Selection of crystals of space group P3m1 by electronic permittivity

The search seeks, among 9 crystals of space group P3m1, one with an electronic permittivity of 2.274 to within 0.100, calculating each candidate in turn with r2SCAN in the unnamed code. Structures had previously been relaxed with PBE. The band gap of each candidate, known from earlier calculations, is listed below.

```
candidate,band gap (eV)
YScInN3,1.59
AlGa5N6,2.39
YGa5N6,1.89
TiSiC2,1.37
AlBN2,4.32
GaAlN2,2.88
Cs3KPt2C4,1.32
CsTlSnF6,5.52
ScGa5N6,2.27
```

For crystals of space group P3m1, earlier results indicate that the electronic permittivity mostly falls as the band gap rises: a larger band gap usually means a lower electronic permittivity. This informs the selection.

1. YGa5N6 is taken first and gives 6.059.
2. Too high, so the search turns to a larger band gap, choosing AlBN2 (4.32 eV), which gives 4.553.
3. To lower the result, CsTlSnF6, with a larger band gap of 5.52 eV, is calculated next: 2.229.

This crystal meets the criterion, and the search concludes after three runs.